Target: a density of 10.357 g/cm³ for HfNiSn (half-Heusler), within 0.030 g/cm³. The biaxial strain in the (001) plane is varied in PBEsol runs with Quantum ESPRESSO 7.5. Runs are possible only at 0, +1.2, +2.4 and +3.6 %.

First run at +1.2 %: 10.516 g/cm³. The value so far is too high. Since stretching a crystal usually lowers its density, the next run uses +3.6 %, which gives 10.157 g/cm³.

The linear estimate from the last two runs is about +2.3 %, so the next run is at +2.4 %, the nearest setting: 10.336 g/cm³. That is close enough to the target of 10.357 g/cm³, and the search stops after three runs.